**Biaxial strain in the (10-10) plane as a control on the minimum direct gap of InP (wurtzite)**

We ask at which biaxial strain in the (10-10) plane the minimum direct gap of InP (wurtzite) reaches 1.22 eV, within 0.01 eV, and answer this with r2SCAN calculations in VASP. Calculations are available only at the following settings: -2.4, -1.6, -0.8 and 0 %.

A first calculation at 0 % gives a value of 1.11 eV. A value that is too low at the very end of the range leaves only one direction open. The search accordingly moves to −1.6 %, where the result is 1.19 eV. A straight line through the last two runs reaches the target at about −2.20 %. The nearest available setting is −2.4 %, which gives 1.22 eV. That result is close enough to the target, so no further runs are needed. In total the search took three runs.